Among 14 crystals of space group R3, one is sought whose minimum direct gap lies within 0.20 eV of 4.92 eV. The minimum direct gap is obtained candidate by candidate from PBEsol calculations in SIESTA.

The following table gives, for each candidate, the mean nearest-neighbour distance as found in earlier calculations.

```json
[
  {"candidate": "Sc3GaO6", "mean nearest-neighbour distance (Å)": 2.010},
  {"candidate": "Cd2WGeO6", "mean nearest-neighbour distance (Å)": 1.994},
  {"candidate": "Na2Ta2S3O3", "mean nearest-neighbour distance (Å)": 2.186},
  {"candidate": "NaLiNb2O6", "mean nearest-neighbour distance (Å)": 1.968},
  {"candidate": "ScIn3O6", "mean nearest-neighbour distance (Å)": 2.113},
  {"candidate": "NaLiNb2Se6", "mean nearest-neighbour distance (Å)": 2.515},
  {"candidate": "NaLiNb2S6", "mean nearest-neighbour distance (Å)": 2.381},
  {"candidate": "LiHf2BiO6", "mean nearest-neighbour distance (Å)": 2.092},
  {"candidate": "Li2MoSnO6", "mean nearest-neighbour distance (Å)": 1.937},
  {"candidate": "Cd2GeSnO6", "mean nearest-neighbour distance (Å)": 2.002},
  {"candidate": "Sc3BiO6", "mean nearest-neighbour distance (Å)": 2.091},
  {"candidate": "LiAlSn2O6", "mean nearest-neighbour distance (Å)": 1.977},
  {"candidate": "MgZnSi2O6", "mean nearest-neighbour distance (Å)": 1.824},
  {"candidate": "LuAl2GaO6", "mean nearest-neighbour distance (Å)": 1.933}
]
```

Within crystals of space group R3, earlier work shows that a smaller minimum direct gap is mostly found together with a larger mean nearest-neighbour distance, and candidates are chosen accordingly. NaLiNb2O6 is taken first. Its minimum direct gap is 3.06 eV. With the result below the target, MgZnSi2O6 follows, having a mean nearest-neighbour distance of 1.824 Å, which is smaller. Its result is 4.81 eV. This crystal meets the target within the tolerance and is the one sought, found after two runs.